## Which share of S replaced by Se brings the maximum zone-centre vibration frequency of ZnS (zinc blende) to a set value?

We look for the share of S replaced by Se that brings the maximum zone-centre vibration frequency of ZnS (zinc blende) to 200.73 cm⁻¹, with a tolerance of 6.00 cm⁻¹. Each run uses rev-vdW-DF2 in CP2K 2026.2. You can run the calculation only at 0, 25, 50, 75 and 100 %.

The first run, at 0 %, gives 315.08 cm⁻¹. The first value is too high, and the setting behind it already lies at the edge of the range. The remaining candidates all lie on one side, and 50 % comes next. It yields 292.72 cm⁻¹. The last step went the right way but not far enough, so the next run goes further, to 100 %. It gives 198.95 cm⁻¹. At 100 % the result, 198.95 cm⁻¹, lies within the tolerance. This takes three runs in total.